Using PBE in SIESTA 5.4.2, the strain along [100] under uniaxial stress was adjusted from run to run to bring the volume per atom of NiPtIr2Si4 (Pm) to 14.411 Å³, within 0.008 Å³. The available settings are limited to -1.2, 0, +1.2 and +2.4 %.

Run 1 is at 0 % and gives 14.309 Å³. The current value is too low, and stretching a crystal usually gives it more volume. The search therefore continued with +1.2 %, which produced 14.366 Å³. The last two runs, joined by a straight line, point to about +2.1 %. Taking the nearest available setting, +2.4 %, gives 14.406 Å³. That lies close enough to 14.411 Å³, and the search stops after three runs.